The question is which strain along [1-100] under uniaxial stress gives Zn4HgS5 (R3m) a volume per atom of 20.29 Å³, within 0.01 Å³. It is answered by calculations with PBEsol, carried out in VASP. Calculations are available only at the following settings: -1, -0.5, 0, +0.5 and +1 %.

At 0 %, the first run yields 20.37 Å³.

Because stretching a crystal usually gives it more volume, a value that is too high points the search towards -0.5 %, where the result is 20.33 Å³.

On a straight line through the two latest runs, the target falls at about -1.00 %. At -1 %, the nearest setting, the value is 20.29 Å³.

The result agrees with the target of 20.29 Å³ within the tolerance, so the search stops here.